Which of these 13 films with (010) faces that contain selenium has an ionisation energy of 4.505 eV, within 0.040 eV? I calculate the ionisation energy one candidate at a time, with PBE in CP2K 2026.2. Structural relaxation was done separately, with PBEsol. From previous calculations, the candidates have the following band gaps:

| candidate | crystal structure | film | band gap (eV) |
|---|---|---|---|
| PdPtSe4(010) | P2_1/c | 5.9 Å | 1.0 |
| Ge4Sn2Te3Se3(010) | Cm | 12.5 Å | 0.5 |
| Cd4Te2SeS(010) | Cm | 11.0 Å | 1.3 |
| BiSbTe2Se(010) | Cm | 8.5 Å | 0.4 |
| Sc2Sb2Te5Se(010) | Cm | 4.0 Å | 0.9 |
| Hg2SeS(010) | Cm | 10.6 Å | 0.7 |
| Bi2Sb2Te5Se(010) | Cm | 4.3 Å | 1.2 |
| GaCuTeSe(010) | Cc | 12.3 Å | 0.9 |
| GeSnTeSe(010) | Cm | 8.4 Å | 0.6 |
| CuAgSnSe3(010) | Cm | 6.2 Å | 0.2 |
| MgZn2Te2Se(010) | Imm2 | 6.4 Å | 1.5 |
| BaTiAg2Se4(010) | I222 | 3.7 Å | 1.5 |
| Mg5Se2S3(010) | Cm | 6.1 Å | 2.8 |

I rely on a trend seen in earlier results for films with (010) faces that contain selenium: a larger band gap usually means a higher ionisation energy.

I begin with Mg5Se2S3(010) and get an ionisation energy of 5.939 eV. The result is above the target, so the next pick has a smaller band gap. That is GeSnTeSe(010), with 0.6 eV, and it gives 4.487 eV. This crystal meets the target. Done after two runs.